Among 10 crystals with the cubic Laves structure, I looked for one with a bulk modulus of 190.6 GPa, within 6.0 GPa, calculating the bulk modulus with r2SCAN in VASP for one candidate at a time. From earlier calculations, the mean nearest-neighbour distance of every candidate is already known. The values are as follows.

```json
[
  {"candidate": "CaPt2", "mean nearest-neighbour distance (Å)": 2.864},
  {"candidate": "LuAl2", "mean nearest-neighbour distance (Å)": 2.881},
  {"candidate": "ZrMo2", "mean nearest-neighbour distance (Å)": 2.842},
  {"candidate": "MgCd2", "mean nearest-neighbour distance (Å)": 3.024},
  {"candidate": "TaV2", "mean nearest-neighbour distance (Å)": 2.657},
  {"candidate": "LaAl2", "mean nearest-neighbour distance (Å)": 3.038},
  {"candidate": "YAl2", "mean nearest-neighbour distance (Å)": 2.935},
  {"candidate": "ZrCr2", "mean nearest-neighbour distance (Å)": 2.652},
  {"candidate": "CsBi2", "mean nearest-neighbour distance (Å)": 3.649},
  {"candidate": "YNi2", "mean nearest-neighbour distance (Å)": 2.664}
]
```

For crystals with the cubic Laves structure, earlier results indicate that the bulk modulus is mostly lower where the mean nearest-neighbour distance is larger. The choice of candidates followed this. For YAl2, the first candidate, the result was 85.7 GPa. As the value was too low, I moved to ZrCr2, whose mean nearest-neighbour distance of 2.652 Å is smaller. It gave 192.2 GPa. That result identifies the crystal I was looking for, and no further candidates were examined.